Which of 12 crystals that contain niobium has a formation energy of −2.97 eV/atom, within 0.10 eV/atom? We calculate the formation energy candidate by candidate with PBE in VASP.

For each candidate, the mean nearest-neighbour distance is known from earlier calculations. The table lists these values.

```
candidate      structure  mean nearest-neighbour distance (Å)
Ta5NbN3               Cm                                2.157
Nb3W4Mo             Cmm2                                2.752
Nb3Co12W          P4/mmm                                2.537
Nb3Ge              Pm-3n                                2.657
TaNb2CN2            C2/m                                2.207
TaNb3P4               Pm                                2.451
KNbO3               Amm2                                2.077
Nb2Si3C5             R3m                                1.956
Sr3Zr2NbO9        P4/mmm                                2.228
NbVSe5            Pmn2_1                                2.415
Lu2TaNbSi4O16      P-4m2                                1.724
Nb4WCN4              R3m                                2.181
```

Earlier results for crystals that contain niobium show that those with a larger mean nearest-neighbour distance mostly have a higher formation energy. This guides the choice of the next candidate. Candidate one is Nb3Ge, which yields −0.29 eV/atom. The result lies above the target. We move to a smaller mean nearest-neighbour distance and choose Nb2Si3C5 (1.956 Å), which yields −0.02 eV/atom. The rule of thumb fails for Nb2Si3C5, so more than the mean nearest-neighbour distance matters here. We go on with the search. Since the result is too high, we go to a smaller mean nearest-neighbour distance: Lu2TaNbSi4O16, at 1.724 Å, gives −2.97 eV/atom. The value meets the target of −2.97 eV/atom within the tolerance, so this crystal is the one we want.